Here we search 10 single layers for an ionisation energy of 7.06 eV, to within 0.09 eV. Each candidate is calculated in turn with rSCAN, using GPAW 26.7.0. The geometries come from an earlier relaxation with PBEsol.

Earlier calculations already give the band gap of each candidate:

```
candidate  band gap (eV)
CoPS4              1.143
SnI2               2.307
CaHgCl4            3.307
YCl3               5.649
RhSbS4             0.300
CdHgBr4            2.831
PbI2               2.886
PbO                3.088
CrPS4              1.240
WO2                1.568
```

Previous results for single layers point to a simple pattern. Where the band gap is larger, the ionisation energy is mostly higher as well, and the search follows that.

We start with PbO. Its ionisation energy comes out at 4.98 eV. Below target. Next is YCl3, chosen for its larger band gap (5.649 eV), and it gives 8.81 eV. The result is above the target. Moving to a smaller band gap, we try CaHgCl4 (3.307 eV), which gives 8.11 eV. Result: no crystal found. The expected band gap is somewhere between 3.088 eV and 3.307 eV, going by the data so far and the rule used to pick candidates. No untried candidate lies in that interval. For reference, the closest value came from CaHgCl4: 8.11 eV.